This section searches 8 crystals that contain magnesium for a band gap of 2.04 eV, with a tolerance of 0.09 eV. We compute the band gap of one candidate after another with PBEsol in GPAW. The following table gives, for every candidate, the mean nearest-neighbour distance known from earlier calculations.

| candidate | structure | mean nearest-neighbour distance (Å) |
|---|---|---|
| MgZnSe2 | P4/mmm | 2.679 |
| MgCd2SeS2 | I-4m2 | 2.506 |
| Mg3B2O6 | Pnnm | 1.572 |
| Mg4Ta2Se9 | P-3c1 | 2.563 |
| Mg2AlCuS4 | I-42m | 2.318 |
| Mg2SeS | P-4m2 | 2.487 |
| Mg6As3P | R-3m | 2.614 |
| Mg6SiTe2C | Fm-3m | 2.447 |

The choice of the next candidate follows a trend seen in earlier results for crystals that contain magnesium: a larger mean nearest-neighbour distance mostly comes with a smaller band gap.

We take Mg3B2O6 first and obtain a band gap of 5.33 eV.

Too high a value calls for a larger mean nearest-neighbour distance. With 2.318 Å, Mg2AlCuS4 fits, and its calculation yields 2.04 eV.

This crystal matches the target 2.04 eV and ends the search after two runs.